# Finding the biaxial strain in the (001) plane at which ThCr2Si2 (I4/mmm) reaches a wanted density of states near the Fermi level

I search for the biaxial strain in the (001) plane at which the density of states near the Fermi level of ThCr2Si2 (I4/mmm) comes to 0.864 states/eV per atom, accepting a deviation of 0.010 states/eV per atom. Each run is a PBEsol calculation in VASP 6.6.1. Only the following settings can be computed: 0, +1, +2 and +3 %.

I start at +1 %, which gives 0.789 states/eV per atom. Too low. I need a second run to see which way to move, and at 0 % I obtain 0.860 states/eV per atom. The result lies within the tolerance, and I end the search.